Search for a given minimum direct gap among crystals that contain cadmium

The aim is to identify, among 13 crystals that contain cadmium, a crystal whose minimum direct gap is 1.56 eV within 0.06 eV. Calculations with SCAN in VASP are performed on one candidate at a time. Structural relaxation preceded these calculations and was performed with PBE. The table below gives the mean atomic mass, known in advance, for every candidate.

```json
[
  {"candidate": "ZnCdTe2 (R3m)", "mean atomic mass (u)": 108.2},
  {"candidate": "CdZnS2 (R3m)", "mean atomic mass (u)": 60.5},
  {"candidate": "ZnCdSe2 (R3m)", "mean atomic mass (u)": 83.9},
  {"candidate": "ScInCdO4 (R3m)", "mean atomic mass (u)": 48.0},
  {"candidate": "MgZn2CdO4 (P3m1)", "mean atomic mass (u)": 41.4},
  {"candidate": "Li6CdO4 (P4_2/nmc)", "mean atomic mass (u)": 19.8},
  {"candidate": "AlInCdO4 (Imma)", "mean atomic mass (u)": 45.5},
  {"candidate": "Zn2Cd3HgSe6 (P3m1)", "mean atomic mass (u)": 95.2},
  {"candidate": "CaCdCo4O8 (F-43m)", "mean atomic mass (u)": 36.9},
  {"candidate": "MgZn2CdTe4 (Pm)", "mean atomic mass (u)": 97.2},
  {"candidate": "MgCdCo4O8 (F-43m)", "mean atomic mass (u)": 35.7},
  {"candidate": "Zn2Cd3HgTe6 (P3m1)", "mean atomic mass (u)": 119.5},
  {"candidate": "MgCdTe2 (R3m)", "mean atomic mass (u)": 98.0}
]
```

Among crystals that contain cadmium, previous calculations indicate that a higher mean atomic mass generally accompanies a smaller minimum direct gap. The search is directed accordingly. Starting with MgZn2CdTe4, the calculated minimum direct gap amounts to 1.49 eV. Since the value falls short of the target, the search turns to a crystal with a lower mean atomic mass, namely Zn2Cd3HgSe6 (95.2 u). The result is 0.43 eV. For Zn2Cd3HgSe6, the result moved away from the target in spite of the rule of thumb. Evidently the mean atomic mass is not all that matters, and further candidates are considered. As the result is too low, ScInCdO4 is chosen next, its mean atomic mass of 48.0 u being lower. It produces 1.54 eV. This crystal thus satisfies the condition of the search, which ends here.